This example shows how to search for the biaxial strain in the (001) plane that brings the mean nearest-neighbour distance of LiC (Immm) to 1.739 Å, within 0.002 Å. Each run is a PBEsol calculation in GPAW 26.7.0. You cannot pick any setting you like, though. A run can be carried out at 0, +1.5, +3 and +4.5 % only.

Starting at 0 %, we obtain 1.727 Å. So far the value is too low. Since stretching a crystal usually moves its atoms apart, the next setting to try is +1.5 %, which gives 1.740 Å. This is near enough to 1.739 Å, so we stop after two runs. If we interpolate between runs, the value would be exactly 1.739 Å at roughly +1.38 %.